The task is to find, among 10 crystals that contain arsenic, a crystal whose volume per atom is 22.58 Å³ within 0.30 Å³. The calculations use r2SCAN in VASP. They are done one candidate at a time.

The table gives the known mean atomic mass of each candidate:

<table>
<tr><th>candidate</th><th>structure</th><th>mean atomic mass (u)</th></tr>
<tr><td>Cs3As</td><td>P6_3/mmc</td><td>118.41</td></tr>
<tr><td>In4Sb2AsP</td><td>P3m1</td><td>101.09</td></tr>
<tr><td>ZnSnAs2</td><td>Amm2</td><td>83.48</td></tr>
<tr><td>Al2GaIn3As6</td><td>Pm</td><td>76.47</td></tr>
<tr><td>CsAsO2</td><td>Pbcm</td><td>59.96</td></tr>
<tr><td>AlInSbAs</td><td>R3m</td><td>84.62</td></tr>
<tr><td>Al4Ga2AsP5</td><td>Cm</td><td>39.76</td></tr>
<tr><td>MgSnAs2</td><td>I-42d</td><td>73.21</td></tr>
<tr><td>Ga5SbAs3P</td><td>Cm</td><td>72.61</td></tr>
<tr><td>AlGa3BiAs3</td><td>Amm2</td><td>83.74</td></tr>
</table>

For crystals that contain arsenic, mean atomic mass and volume per atom tend to rise together. A higher mean atomic mass mostly means a larger volume per atom. This trend steers the search.

The search begins with AlGa3BiAs3, which gives 24.92 Å³. The result is too high. Al2GaIn3As6 has a lower mean atomic mass, namely 76.47 u. It comes out at 25.54 Å³. The result for Al2GaIn3As6 moved away from the target, against the rule of thumb. So the mean atomic mass is not all that counts. The search continues. We are above the target. We pick a crystal with a lower mean atomic mass. That is Ga5SbAs3P, with 72.61 u, and it gives 23.34 Å³. The last result is too high. So the next candidate has a lower mean atomic mass: CsAsO2, at 59.96 u. It gives 22.64 Å³. That crystal meets the target of 22.58 Å³. The search ends after four runs.